**The mean nearest-neighbour distance of BaSrRu2O6 (Imm2) as a function of strain along [010] under uniaxial stress**

For BaSrRu2O6 (Imm2), we need the strain along [010] under uniaxial stress at which its mean nearest-neighbour distance comes to 2.0991 Å within 0.0006 Å. We find it with PBEsol runs in VASP. Only the settings -1.5, 0, +1.5 and +3 % are available for runs.

The first run, at +1.5 %, gives 2.1012 Å. So far the result is too high. Given that stretching a crystal usually moves its atoms apart, 0 % is the natural next step, and it gives 2.0990 Å.

This lies within the tolerance of the target, so the search ends after two runs. An interpolation between runs gives about +0.07 % for exactly 2.0991 Å.